This search looked for the strain along [001] under uniaxial stress that brought the band gap of Ag2GeO2 (C2/c) to 1.209 eV, within 0.007 eV, using PBEsol calculations in Quantum ESPRESSO. Runs were possible only at 0, +1, +2 and +3 %.

The first calculation was done at 0 % and gave 1.165 eV. The value from the first run, made at the edge of the available settings, was too low. This left settings on one side only. +2 % came next and gave 1.254 eV. A straight line through the last two runs reached the target at about +1.0 %. The nearest available setting was +1 %, which gave 1.212 eV. That value was close enough to 1.209 eV, and the search stopped there, having taken three runs.